In this part we want to find the strain along [010] under uniaxial stress at which the mean nearest-neighbour distance of YSc4InN6 (Cm) reaches 2.1900 Å, within 0.0010 Å. To answer this we ran calculations with PET-OMAD-S+D3(BJ) in UPET 0.3.1. The calculations could be done at -4.5, -3, -1.5 and 0 % only.

At -4.5 %, the result is 2.1657 Å. Since stretching a crystal usually moves its atoms apart and our value was too low, it made sense to try -1.5 % next. That run gave 2.1907 Å. With 2.1907 Å at -1.5 %, the target is met. Altogether this took two runs. Interpolated from our runs, the setting for exactly 2.1900 Å is about -1.58 %.